Calculations with UPET at the PET-MAD-S 1.6 level are used to find the share of C replaced by Si at which C (diamond) has a volume per atom of 17.65 Å³ ± 0.70 Å³. No runs are provided outside the set 0, 25, 50, 87.5 and 100 %.

A first calculation at 25 % gives 7.96 Å³. This is too low. A single run does not show which direction raises the value, so a second run is made at 50 %. It gives 10.35 Å³. Continuing in the same direction, the run at 100 % gives 20.18 Å³. The last two runs, joined by a straight line, give an estimate of 87 %. At 87.5 %, the nearest setting available, the result is 17.23 Å³. This is within the tolerance, and the search ends.

All runs, in chronological order:

```
share replaced (%)  volume per atom (Å³)
25                                  7.96
50                                 10.35
100                                20.18
87.5                               17.23
```